In this protocol the share of Si replaced by Ge is varied until the density of states near the Fermi level of Co2PdPtSi4 (Pm), calculated with PBE in VASP 6.6.1, matches 0.38 states/eV per atom within 0.01 states/eV per atom. The setup permits computations at 0, 25, 50, 75 and 100 %, and no further settings are included in the series.

We begin at 25 %, where the calculation yields 0.31 states/eV per atom. Because the value is too low and the direction of the change is not yet known, a second calculation is carried out at 50 %, giving 0.34 states/eV per atom. From a straight line through the last two points, the target should lie at about 83 %. The closest setting that can be used is 75 %, which yields 0.36 states/eV per atom. Moving on in the same direction, as the last step did not go far enough, we calculate at 100 % and obtain 0.39 states/eV per atom. That is close enough to the target, so the search stops at this point, having taken four runs. Interpolation between the results places the exact value of 0.38 states/eV per atom at about 91.7 %.